Solving for the share of Zn replaced by Mg at which ZnS (wurtzite) reaches a target band gap

Task: find the share of Zn replaced by Mg that brings the band gap of ZnS (wurtzite) to 3.02 eV. The result may deviate by 0.05 eV. We compute with PBEsol in GPAW 26.7.0 with local orbitals. Only the following settings can be computed: 0, 16.7, 50, 83.3 and 100 %.

A run at 50 % comes first. It returns 2.66 eV.
The value is too low. With one run, the direction is unclear. We add a run at 100 %, with result 3.21 eV.
The linear estimate from the last two runs is about 83 %. We run the nearest setting, 83.3 %. The result is 3.00 eV.
This is within the tolerance. The search ends.